Sought is the one among 11 crystals of space group F-43m whose Debye temperature equals 141 K within 10 K. Each candidate is calculated in turn with CHGNet 0.3.0 using the chgnet package. Listed below is the volume per atom for each candidate, as found in earlier calculations.

| candidate | volume per atom (Å³) |
|---|---|
| MoTeS | 22.4 |
| CaCdCo4O8 | 11.0 |
| PtTeS | 24.9 |
| NaLaTaAlO6 | 11.8 |
| Be5Au | 9.6 |
| CsRbGeF6 | 20.2 |
| Be5Pt | 8.9 |
| NaLuCo4O8 | 10.8 |
| CoCuRh4O8 | 11.4 |
| Be5Pd | 9.0 |
| CdCo4HgO8 | 11.0 |

Among crystals of space group F-43m, a larger volume per atom has mostly gone with a lower Debye temperature in earlier results, and the search uses this as a guide. First comes Be5Pd, whose Debye temperature comes out as 514 K. This is too high, so a crystal with a larger volume per atom comes next: PtTeS, whose volume per atom is 24.9 Å³. It gives 131 K. That is close enough to 141 K, so the search stops after two runs.